11 crystals of space group I2_12_12_1 that contain arsenic. Looking for a lattice parameter a of 6.17 Å (within 0.02 Å). One calculation per candidate, r2SCAN in VASP. Table of candidates with their known mean atomic mass:

| candidate | mean atomic mass (u) |
|---|---|
| Ga3CuAsPTe2 | 79.2 |
| AlGaBiAs | 95.2 |
| CdAsP | 72.8 |
| ZnGeAsP | 61.0 |
| ZnPbSbAs | 117.3 |
| AlGaSbAs | 73.3 |
| ZnSiAsP | 49.8 |
| MgSnAsP | 62.2 |
| ZnSnAsP | 72.5 |
| HgSiSbAs | 106.3 |
| MgGeAsP | 50.7 |

We pick using a trend seen before in crystals of space group I2_12_12_1 that contain arsenic. Those with a higher mean atomic mass mostly have a larger lattice parameter a. The trend is not assumed beyond crystals of space group I2_12_12_1 that contain arsenic.

Began with ZnSnAsP, which gives 5.74 Å. This is below the target, so a crystal with a higher mean atomic mass is next: AlGaBiAs, with 95.2 u. It gives 6.02 Å. Linear estimate: mean atomic mass near 107.4 u. Nearest remaining candidate is HgSiSbAs, at 106.3 u. Got 6.08 Å. Too low a result points to a higher mean atomic mass, and ZnPbSbAs, at 117.3 u, is calculated next, yielding 6.16 Å. This crystal is the one we wanted. Search done after four runs.